The task is to find, among 11 films with (100) faces, a crystal whose electron affinity is 4.56 eV to within 0.05 eV. The electron affinity is computed with PBEsol in GPAW, one crystal after another.

The band gap of every candidate is already known from previous calculations. The values are collected here:

| candidate | crystal structure | film | band gap (eV) |
|---|---|---|---|
| LiGaS2(100) | Pmn2_1 | 9.5 Å | 2.39 |
| MgZnO2(100) | Pmn2_1 | 9.8 Å | 2.10 |
| Al3In2As5(100) | Imm2 | 4.1 Å | 1.74 |
| Ge(100) | P4_32_12 | 11.9 Å, H-capped | 0.93 |
| K2MgCl4(100) | I4/mmm | 4.9 Å | 4.75 |
| K2S3(100) | Cmc2_1 | 14.3 Å | 1.31 |
| Al3Sb2P(100) | Imm2 | 10.5 Å | 0.60 |
| SiGe(100) | Ama2 | 5.9 Å, H-capped | 1.37 |
| Al2GaAs3(100) | I-4m2 | 10.0 Å | 0.69 |
| SrCu2SiS4(100) | I-42m | 15.3 Å | 1.41 |
| Si3GeSn2(100) | Imm2 | 6.2 Å, H-capped | 0.99 |

What we know from films with (100) faces is that a larger band gap tends to come with a smaller electron affinity. The choice of candidates follows from this.

Our first candidate, K2S3(100), gives 3.43 eV. As the value falls short of the target, the next candidate is chosen with a smaller band gap. This is Al3Sb2P(100) (0.60 eV), which yields 4.54 eV. The search ends here, since this is the crystal we wanted.